Which of 16 crystals that contain oxygen has a mean nearest-neighbour distance of 2.261 Å, within 0.030 Å? I calculate the mean nearest-neighbour distance one candidate at a time with PBE+D3(BJ) in Quantum ESPRESSO. Below, I list the known mean atomic mass of every candidate.

| candidate | structure | mean atomic mass (u) |
|---|---|---|
| ZnO | zinc blende | 41 |
| CdSn5O6 | Pmm2 | 67 |
| MgZnH4O4 | P2/m | 16 |
| Al2O3 | R3m | 20 |
| Zn4SiSnO8 | F-43m | 38 |
| As2O3 | P2_1/c | 40 |
| MgPbO2 | P4mm | 66 |
| InAuO2 | P4mm | 86 |
| HgO | zinc blende | 108 |
| CaCuO2 | P4/mmm | 34 |
| BiIO | Pnma | 117 |
| CuSnO2 | P4/nmm | 54 |
| HgBiO2 | P6_3/mmc | 110 |
| LuAl2BiO6 | Fm-3m | 53 |
| AgNO2 | Imm2 | 38 |
| AlAuSeO | R3m | 80 |

Guide for the choice: in earlier results for crystals that contain oxygen, crystals with a higher mean atomic mass have mostly had a larger mean nearest-neighbour distance.

The first candidate is MgZnH4O4, and its mean nearest-neighbour distance comes out as 1.195 Å.

Too low. I pick BiIO, with a higher mean atomic mass of 117 u, and get 2.542 Å.

Drawing a straight line through the last two points, I expect the target at a mean atomic mass of roughly 96 u. I pick InAuO2 (86 u) and get 2.201 Å.

That is too low, so I turn to a crystal with a higher mean atomic mass: HgO, at 108 u. It gives 2.271 Å.

This crystal fits the requirement. Search complete.